So for ZrSiC2 (P6_3mc), we're looking for the biaxial strain in the (0001) plane where the density comes out at 4.54 g/cm³, within 0.01 g/cm³. The runs are PBEsol, done in Quantum ESPRESSO 7.5. Runs are possible at 0, +1, +2 and +3 %. That's the full list.

At +3 %, the result is 4.35 g/cm³. That's our starting point. So far the value is too low. We know that stretching a crystal usually lowers its density. So the next setting is +2 %. It gives 4.41 g/cm³. Draw a straight line through the last two runs. It hits the target at about -0.2 %. The nearest setting we can use is 0 %. There we get 4.54 g/cm³. That is close enough to 4.54 g/cm³. The search is done after three runs.